## Candidates among films that contain arsenic for a chosen electron affinity

The search covers 8 films that contain arsenic, and ends when a candidate with an electron affinity of 3.5 eV, within 0.1 eV, is found. Each revPBE calculation is done in SIESTA. The crystal structures were relaxed beforehand with PBE.

For reference, the table below lists the band gap of every candidate from previous calculations.

\begin{tabular}{lrrr}
\hline
candidate & crystal structure & film & band gap (eV) \\
\hline
Al4SbAsP2(11-20) & R3m & 8.1 Å & 0.954 \\
Ga3AsP2(010) & Imm2 & 5.9 Å & 0.345 \\
Al2GaAs3(100) & I-4m2 & 6.1 Å & 0.365 \\
Ga2SbAs(11-20) & R3m & 4.2 Å & 1.377 \\
Al4GaAs2P3(100) & Imm2 & 7.9 Å & 1.386 \\
Ga5Sb4As(100) & I-4m2 & 6.5 Å & 0.173 \\
Ga3Sb2As(11-20) & P3m1 & 6.4 Å & 0.293 \\
AlGa2Sb2As(11-20) & P3m1 & 6.5 Å & 0.254 \\
\hline
\end{tabular}

Among films that contain arsenic, a larger band gap has mostly gone with a smaller electron affinity in earlier results. The search uses this to pick the next candidate. First, Ga3AsP2(010) is calculated: 4.6 eV. Since this lies above the target, the next candidate is Ga2SbAs(11-20), with a larger band gap of 1.377 eV. It gives 3.5 eV. This crystal is therefore the one that was looked for, and no further candidates need checking.